The aim is to find the pressure that brings the minimum direct gap of SnO (Cmc2_1) to 1.34 eV within 0.01 eV. We calculate this with LDA in SIESTA. A relaxation with PBE+D3(BJ) provides the crystal structures used here. We compute this quantity only at 0, 0.5, 1 and 2 GPa.

At 0.5 GPa, the calculation yields 1.43 eV.
The value exceeds the target. Since one run does not reveal the direction, we calculate a second point at 1 GPa and obtain 1.42 eV.
The last step goes the right way but not far enough, so we continue to 2 GPa, which gives 1.34 eV.
This result lies within the tolerance, and the search ends.